Using the unnamed code and PBEsol, the phonon-limited resistivity at 300 K of 12 crystals of space group I-4m2 is calculated candidate by candidate until one reaches 11.9 μΩ cm within 1.0 μΩ cm. The Drude plasma energy of each candidate is known from earlier calculations and is listed in the table below.

```
candidate	Drude plasma energy (eV)
ZrPtRuSi2	4.9
HfNiRuSi2	4.7
HfPtRuSi2	5.0
TiNbAl2	3.8
TiAl2Ir	4.3
CoCuRhMo	4.6
PdPtGe	6.8
Cu2AgPt	6.6
HfPdRuSi2	4.9
Cu2AgIr	3.0
VWC	3.9
SrCuAgGe2	5.7
```

To guide the choice, we use a trend from earlier results for crystals of space group I-4m2: those with a higher Drude plasma energy mostly have a lower phonon-limited resistivity at 300 K. For TiAl2Ir, the first candidate, the result is 43.5 μΩ cm. To bring the value down, PdPtGe is calculated (Drude plasma energy 6.8 eV, higher): 6.1 μΩ cm. The last two results, joined by a straight line, point to a Drude plasma energy of about 6.4 eV. Nearest among those left is Cu2AgPt (6.6 eV), which yields 3.4 μΩ cm. Contrary to expectation, Cu2AgPt takes us further from the target, a sign that Drude plasma energy is not all that counts. We continue searching. To bring the value up, the next candidate has a lower Drude plasma energy: SrCuAgGe2 (5.7 eV). It returns 11.7 μΩ cm. With this crystal the search ends after four runs.